At which pressure does ZrTiIr4 (F-43m) attain a density of 15.9 g/cm³, within a tolerance of 0.1 g/cm³? Calculations with PBEsol in VASP 6.6.1 are used to answer this. The set of admissible settings is restricted to 0, 5, 10, 15 and 20 GPa.

An initial calculation at 0 GPa yields 15.6 g/cm³. The present value is too low. As pressure raises the density, the appropriate next setting is 5 GPa. The calculation at this setting gives 15.9 g/cm³. As this lies within the tolerance, the search terminates here.